This search looked among 8 films that contain mercury for one with an ionisation energy of 6.166 eV, within 0.020 eV, calculating one candidate after another with r2SCAN+rVV10 in VASP. Before these calculations, the structures had been relaxed with r2SCAN.

Each candidate's band gap, known from previous calculations, is shown in the table below.

```
candidate        crystal structure    film  band gap (eV)
Cd2HgTe2S(010)                Imm2   6.7 Å            1.0
HgS(110)               zinc blende   4.2 Å            1.4
ZnHg2Te3(010)                 Imm2  20.6 Å            0.6
MgBeHgS3(11-20)               P3m1   3.9 Å            2.8
Hg2TeSe(11-20)                 R3m   9.1 Å            0.9
HgSe(10-10)                 P3_121   6.2 Å            1.3
KHgS(001)                     C2/m   7.1 Å            1.4
MgHg2Te3(100)                I-4m2   9.2 Å            1.3
```

The candidates were ordered using earlier results for films that contain mercury: in those, a larger band gap mostly meant a higher ionisation energy.

First, HgSe(10-10) was calculated: 5.740 eV. The value was below the target. A larger band gap was needed, and HgS(110), at 1.4 eV, gave 5.750 eV. This was too low, so a crystal with a larger band gap came next: MgBeHgS3(11-20), whose band gap was 2.8 eV. It gave 6.172 eV. This crystal met the target within the tolerance, so the search ended here.